The aim of this part of the work was to locate the biaxial strain in the (0001) plane for which the density of ZrTaW4N6 (P3m1) equals 14.19 g/cm³ within a tolerance of 0.01 g/cm³. The calculations were carried out with MACE-MPA-0 in MACE. Since runs are possible only at 0, +0.5, +1 and +1.5 %, the answer is restricted to these values.

We began at 0 %, where the calculation yields 14.33 g/cm³. It is known that stretching a crystal usually lowers its density. As the current result was too high, this pointed to +1 % as the next setting, and the run there gave 14.24 g/cm³. The straight line defined by the last two results crosses the target at approximately +1.56 %, so the next run was made at +1.5 %, the nearest available setting. It yields 14.19 g/cm³. The result is thus within the tolerance, and the search concluded after three runs in total.